For LiZnAs (half-Heusler), the pressure is sought at which the density equals 5.30 g/cm³ to within 0.02 g/cm³. The calculations use LDA in GPAW. Only the settings 0, 1.5, 3, 4.5 and 6 GPa are available for runs.

The initial run at 0 GPa gives a value of 5.00 g/cm³. As pressure raises the density, and the present result is too low, the setting 3 GPa lies on the appropriate side. Its run gives 5.21 g/cm³. A straight line through the last two runs reaches the target at about 4.3 GPa. The nearest setting available is 4.5 GPa, which gives 5.31 g/cm³. The result lies within the tolerance of the target value, so the search is complete after three runs.